Runs with PET-MAD-S 1.6 in UPET were carried out on PdSi (Pnma) to find the share of Si replaced by Ge that gives a lattice parameter c of 6.22 Å, within 0.01 Å. Calculations can be carried out only at the following settings: 0, 25, 50, 75 and 100 %.

A first run was made at 100 %, giving 6.27 Å. The first run was made at an end of the available range, and the value obtained was too high. Only settings on one side therefore remain, and 50 % is used next. A value of 6.24 Å is obtained.

A linear estimate from the last two runs places the target near 17 %. The closest available setting is 25 %, where 6.22 Å was obtained. This agrees with the target of 6.22 Å within the tolerance. The search is therefore completed, after three runs.